A transverse strain of −0.334 %, within 0.070 %, is targeted for AlGa3In2P6 (Cm) by varying the strain along [010] under uniaxial stress. All runs were made in Quantum ESPRESSO 7.5 with PBEsol. Calculations can be carried out at -3, -1.5, +1.5 and +3 % only.

At +3 %, a value of −0.740 % is obtained. The value so far is too low. Since a crystal that is stretched in one direction usually shrinks across it, the next run uses −1.5 %, which gives 0.363 %. From a straight line through the two most recent results, the target should be met near +1.3 %. The run was made at +1.5 %, the nearest possible setting, giving −0.366 %. The target of −0.334 % is thus met within tolerance, and the search stops here.